The target is a minimum direct gap of 2.66 eV for Ti3GeO8 (Cm), within 0.01 eV. To find the biaxial strain in the (100) plane that gives it, runs with PBEsol in VASP were made. At present, runs can be set up at -3, -1.5, 0, +1.5 and +3 % only.

Starting at 0 %, the calculation yields 2.61 eV. This is below the target, and one run does not show which way to go, so a second run is made at −3 %. It gives 2.76 eV. A straight line through the last two runs reaches the target at about −1.0 %. The nearest available setting is −1.5 %, which gives 2.66 eV. Since the result falls within the tolerance of the target, the search ends.